Target elastic constant C13 in crystals of space group P-6m2 that contain nitrogen

Among 11 crystals of space group P-6m2 that contain nitrogen, one with an elastic constant C13 of 151.6 GPa, within 3.0 GPa, is sought. The elastic constant C13 is obtained with PBEsol in the unnamed plane-wave code, one candidate per run.

Earlier calculations give the formation energy for every candidate, as shown in the following table.

| candidate | formation energy (eV/atom) |
|---|---|
| Nb3MoN4 | -1.0573 |
| Ta2Nb2VN5 | -1.3051 |
| Ta3MoN4 | -1.1241 |
| HfNbV2N4 | -1.3088 |
| Zr2TiNbN4 | -1.6908 |
| VMo3N4 | -0.7308 |
| Zr2Ta2VN5 | -1.3393 |
| ZrHf3N4 | -1.8617 |
| HfNb2VN4 | -1.3677 |
| V3MoN4 | -1.1862 |
| ZrTaN2 | -1.5718 |

Among crystals of space group P-6m2 that contain nitrogen, a higher formation energy has mostly gone with a higher elastic constant C13 in earlier results. The choice of candidates follows this trend. The first candidate is Nb3MoN4, with an elastic constant C13 of 201.5 GPa. Since the value is above the target, a crystal with a lower formation energy is chosen next. This is ZrTaN2 (-1.5718 eV/atom), which gives 173.1 GPa. The value exceeds the target, so the search moves to a lower formation energy. ZrHf3N4, at -1.8617 eV/atom, gives 134.8 GPa. Fitting a straight line to the last two points gives a target formation energy near -1.7345 eV/atom. Zr2TiNbN4, with -1.6908 eV/atom, is the nearest candidate left and gives 152.8 GPa. This crystal is the one that was looked for, and the search ends here.